This search looked for the pressure at which ReMoSe3S (P3m1) had a density of 8.360 g/cm³, within 0.030 g/cm³. All runs used PBE+D3(BJ) in VASP. The available settings were 0, 1, 2 and 4 GPa, and no runs were made at other values.

Starting at 1 GPa, the calculation returned 8.226 g/cm³. The next setting followed from physics: pressure raises the density. As the value was too low, we ran 4 GPa, which gave 8.599 g/cm³. From the last two runs, a linear estimate placed the target near 2.1 GPa. We used the closest available setting, 2 GPa, and obtained 8.366 g/cm³. This was close enough to the target, and we stopped the search at that point.